# Search over strain along [010] under uniaxial stress for a chosen density in MoB (Cmcm)

Runs with r2SCAN+D3(BJ)-ATM in the unnamed plane-wave code are used to find the strain along [010] under uniaxial stress at which MoB (Cmcm) has a density of 8.665 g/cm³, to within 0.006 g/cm³. Calculations are available only at the following settings: -1.6, -0.8, 0, +0.8 and +1.6 %.

The first run, at -0.8 %, gives 8.692 g/cm³.

It is known that stretching a crystal usually lowers its density. With the current value too high, the next run therefore uses +0.8 % and returns 8.631 g/cm³.

A linear estimate from the last two runs puts the target at about -0.09 %. The closest setting available is 0 %, and it gives 8.661 g/cm³.

This value is acceptable, being within the tolerance, and the search concludes with three runs in all.